For MgAlNi6C2 (P4/mmm), the pressure is adjusted until the calculated density lies within 0.02 g/cm³ of 6.89 g/cm³. All runs use AM05 in VASP 6.6.1. Runs can be performed at 0, 5, 10 and 15 GPa, and at no other setting.

The first run, at 0 GPa, gives 6.74 g/cm³. The setting 10 GPa is chosen next, since the value so far is too low and pressure raises the density. The calculation at 10 GPa gives 7.04 g/cm³. A straight line through the two most recent runs puts the target at roughly 5.0 GPa. The next run uses 5 GPa, the closest possible setting, and yields 6.90 g/cm³. With this result the target of 6.89 g/cm³ is reached within the tolerance, and the search stops.